Which of these 10 crystals with the rock-salt structure that contain nitrogen has a transverse speed of sound of 2.78 km/s, within 0.10 km/s? We calculate the transverse speed of sound with PBEsol in SIESTA, one candidate at a time.

For every candidate we already know the mean atomic mass, as the following table shows.

| candidate | mean atomic mass (u) |
|---|---|
| AlN | 20 |
| ZrN | 53 |
| VN | 32 |
| CrN | 33 |
| GaN | 42 |
| HfN | 96 |
| TaN | 97 |
| ScN | 29 |
| InN | 64 |
| YN | 51 |

For crystals with the rock-salt structure that contain nitrogen, earlier results give a useful rule: the mean atomic mass and the transverse speed of sound mostly move in opposite directions, so a higher mean atomic mass points to a lower transverse speed of sound. We let this guide the search. We start with AlN. Its transverse speed of sound is 7.61 km/s. Since we are above the target, we move to a higher mean atomic mass. The candidate is TaN (97 u), and it gives 2.83 km/s. So this crystal fits the target within the tolerance, and we stop here.